For LiCl (rock salt), the biaxial strain in the (110) plane is varied until the density comes to 2.14 g/cm³ within 0.01 g/cm³. Method: PET-OMAD-S, program: UPET 0.3.1. Calculations can be carried out at -2, -1, 0, +1 and +2 % and at no other settings.

Starting at 0 %, a value of 2.17 g/cm³ is found.

Result so far: too high. It is known that stretching a crystal usually lowers its density. Accordingly, +1 % was run next and gave 2.14 g/cm³. This meets the target of 2.14 g/cm³ within the tolerance. No further runs were made.